The aim is to establish the biaxial strain in the (001) plane for which the density of GaInAs2 (P-4m2) lies within 0.01 g/cm³ of 5.17 g/cm³. To this end, runs at several settings were made with PBE in GPAW. The available settings are restricted to -1.5, -0.75, 0, +0.75 and +1.5 %, and no intermediate values can be computed.

The first run, at +1.5 %, gives 5.14 g/cm³. The next run uses +0.75 % and gives 5.17 g/cm³. This setting was chosen because the value so far was too low, and stretching a crystal usually lowers its density. The deviation from the target is within the tolerance, and the search ends here.